Among 10 crystals of space group F-43m, one with a density of 4.633 g/cm³ (tolerance 0.200 g/cm³) is sought. The density is calculated candidate by candidate using LDA in ABINIT 10.8.3. The candidates are listed below with their mean atomic mass, which is already known.

| candidate | mean atomic mass (u) |
|---|---|
| ZrSiO4 | 30.55 |
| Li2AuGe | 70.87 |
| KLiTaNbO6 | 41.59 |
| Li2ZnGe | 37.97 |
| Na2AuSn | 90.41 |
| GeCO4 | 24.77 |
| TiSiO4 | 23.32 |
| GeSnO4 | 42.56 |
| Li2AgGe | 48.59 |
| Li2CuGe | 37.51 |

The choice is guided by earlier results for crystals of space group F-43m: in these, the density is mostly higher where the mean atomic mass is higher. The search starts with KLiTaNbO6, which gives 5.732 g/cm³. This is too high, so a crystal with a lower mean atomic mass is tried next: ZrSiO4, whose mean atomic mass is 30.55 u. It gives 2.225 g/cm³. The last two results, joined by a straight line, reach the target at a mean atomic mass of approximately 38.13 u. The next candidate is therefore Li2ZnGe (37.97 u), giving 4.732 g/cm³. With this result the crystal sought has been found, and the search ends.